For 8 crystals that contain copper, the question is which one reaches an effective electron mass of 0.430 mₑ within 0.020 mₑ. One candidate after another is calculated with PBEsol, using GPAW. Values of the minimum direct gap, taken from earlier calculations, are shown for every candidate in the table.

| candidate | structure | minimum direct gap (eV) |
|---|---|---|
| LaCu3S3 | R-3 | 1.366 |
| CuAgBr2 | P3m1 | 0.336 |
| ZnCu2SiSe3S | P1 | 0.842 |
| K5CuSe3 | P-62m | 0.665 |
| ZnCuAgSiS4 | I-4 | 1.068 |
| ScInCu2O4 | C2/m | 1.260 |
| VCu3S4 | P-43m | 1.388 |
| Cd3Cu2P10 | R3m | 1.044 |

Guided by earlier results for crystals that contain copper, in which a larger minimum direct gap mostly came with a larger effective electron mass, the search picks its candidates accordingly. For the first candidate, LaCu3S3, the effective electron mass comes out as 0.688 mₑ. A smaller minimum direct gap is needed after this high result, and ScInCu2O4, at 1.260 eV, is calculated next, giving 0.507 mₑ. The last two results, on a straight line, point to a minimum direct gap near 1.215 eV. Among the candidates not yet calculated, ZnCuAgSiS4 (1.068 eV) lies nearest and gives 0.191 mₑ. The search ended without a match. Based on the results gathered and the rule that guided the search, the wanted crystal was expected to have a minimum direct gap between 1.068 eV and 1.260 eV, yet none of the untried candidates fell within that range. The closest result was that of ScInCu2O4, at 0.507 mₑ.